We determine at what biaxial strain in the (111) plane the volume per atom of LiPb2IO6 (Fm-3m) comes to 12.759 Å³ within a tolerance of 0.050 Å³. The calculations are carried out with PET-MAD-S 1.6 in UPET. Runs are available at -3, -1.5, 0, +1.5 and +3 % and at no other setting.

Starting at 0 %, we obtain 12.846 Å³. As the current result is too high and stretching a crystal usually gives it more volume, the search continues on the side this indicates, with −1.5 %. That run gives 12.603 Å³. Since −1.5 % and 0 % are adjacent settings whose results bracket the target of 12.759 Å³, and neither result falls within the tolerance, the search closes without success. The best available choice is 0 %, at 12.846 Å³, and the straight line joining the two results meets the target at about −0.5 %.